For SiC (R3m), the strain along [1-100] under uniaxial stress was sought at which the uniaxial stress equalled -6.5 GPa to within 1.0 GPa. The uniaxial stress was calculated with non-SCC DFTB using DFTB+. Runs were possible only at the following settings: -3, -1.5, +1.5 and +3 %.

The first run, at +3 %, gave 10.6 GPa. The current value was too high, and because more stretching needs more tensile stress, the search turned to the side this implied. At +1.5 % the result was 6.2 GPa. From a linear estimate based on the last two runs, the target was expected at about -2.8 %. The next run, at -3 %, gave -14.7 GPa. A linear estimate put the target at approximately -1.2 %. The closest setting that could be used was -1.5 %, where the result was -7.0 GPa. This value satisfied the tolerance set for the target, and the search finished after four runs in total.